**Setting share of Zn replaced by Cd so that ZnO (rock salt) has the wanted lattice parameter a**

We look for the share of Zn replaced by Cd that brings the lattice parameter a of ZnO (rock salt) to 4.650 Å, within 0.020 Å, calculating each setting with vdW-DF3-opt2 in Quantum ESPRESSO 7.5. The settings available for the runs are 0, 25, 50, 75 and 100 %, and no others.

First setting: 50 %. Result: 4.552 Å.
Too low so far. To learn which way to move, we add a run at 100 %, which gives 4.737 Å.
A straight line through the last two runs reaches the target at about 76 %. The nearest available setting is 75 %, which gives 4.651 Å.
The value lies within the tolerance of the target, so no further runs are needed.